## Adjusting thickness of a film with (100) faces to reach a target density of states near the Fermi level in YScSb (P4/nmm)

For YScSb (P4/nmm), the thickness of a film with (100) faces is varied until the density of states near the Fermi level comes to 1.041 states/eV per atom within 0.010 states/eV per atom, with each run calculated by HSE03 in the unnamed code. The crystal structures used here had been relaxed beforehand with r2SCAN. The available settings are 4.3, 6.4, 8.6 and 10.7 Å, and runs at settings in between are not possible.

The search begins at 4.3 Å, which gives 1.169 states/eV per atom.
Starting from an end setting gave a result that is too high. The search therefore proceeds in the one direction left open, to 8.6 Å, where the result is 0.951 states/eV per atom.
The results at 4.3 Å and 8.6 Å lie on either side of the target. A run at 6.4 Å, between them, gives 1.041 states/eV per atom.
Here the result falls within the tolerance around the target 1.041 states/eV per atom, and the search ends.